**The band gap of crystals of four elements: a search for a given value**

Calculations with HSE06@PBE in GPAW are performed on one candidate at a time to find which of 15 crystals of four elements has a band gap of 3.11 eV, within 0.20 eV. The calculations were carried out on structures that had already been relaxed with PBEsol. The mean atomic mass is already known for each candidate and is listed in the following table.

| candidate | mean atomic mass (u) |
|---|---|
| KLiTa2O6 (Pmm2) | 50.4 |
| Zn3GaBN4 (Cc) | 37.0 |
| Zn3Cd4Te6Se (Cm) | 106.5 |
| Na5LiBr2Cl4 (C2) | 35.3 |
| HgPb4SeS4 (Cm) | 123.7 |
| Zn3Cd2HgS6 (P3m1) | 67.8 |
| CaMg2BiAs (P3m1) | 74.5 |
| Li16Ta2As8O (R-3) | 40.3 |
| BaSrP4O12 (P2/m) | 30.0 |
| SrCaSn2O6 (Fm-3m) | 46.1 |
| AlGaB2N4 (P3m1) | 21.8 |
| Ga3InC6N12 (R3) | 25.6 |
| SrZr3Pb2O9 (Amm2) | 61.3 |
| AlInBN3 (Cm) | 32.4 |
| ZrGe2SnO8 (C222) | 40.3 |

Among crystals of four elements, a higher mean atomic mass has been found in earlier results to go mostly with a smaller band gap, and the selection was guided accordingly.

The search is begun with HgPb4SeS4, giving 1.01 eV.

To raise the result, a crystal with a lower mean atomic mass is selected: CaMg2BiAs (74.5 u). Its calculation yields 1.20 eV.

The value is too low, and Li16Ta2As8O, having a lower mean atomic mass of 40.3 u, is therefore examined. It gives 2.29 eV.

The result lies below the target. Accordingly, Ga3InC6N12, whose mean atomic mass of 25.6 u is lower, is calculated next and gives 3.06 eV.

This crystal meets the target within the tolerance and is thus the one being looked for.